Which of 12 crystals that contain selenium has a band gap of 0.37 eV, within 0.07 eV? Runs with PBEsol+D3(BJ) in GPAW test one candidate at a time. These calculations start from structures relaxed with another method, PBEsol. The candidates, with their known mean atomic mass:

```
candidate	structure	mean atomic mass (u)
HgPbTeSe	R3m	153.6
MgZn2CdSe4	Cm	72.9
Mg4TeSe3	Cm	57.7
NaLiCu2Se2	Immm	52.5
Mg2HgTe2Se	P3m1	97.2
Zn4HgSe2S3	Cm	71.6
Al2CdSe4	I-4	68.9
CdHgTeSe	R3m	129.9
Mg6TeSeS4	P3m1	40.1
KInSe2	R-3m	78.0
In4SeS3	Pm	79.3
LiInSe2	I-42d	69.9
```

Earlier results for crystals that contain selenium show a trend. Those with a higher mean atomic mass mostly have a smaller band gap. This guides the choice of candidates.

The search starts with Mg6TeSeS4. Result: 1.16 eV. The result is too high. Next is a crystal with a higher mean atomic mass: In4SeS3, with 79.3 u. It gives 0.66 eV. A linear estimate places the target near a mean atomic mass of 102.0 u. The next candidate is Mg2HgTe2Se (97.2 u), the closest of those remaining, with a result of 0.32 eV. It matches 0.37 eV within the tolerance. The search ends with this crystal.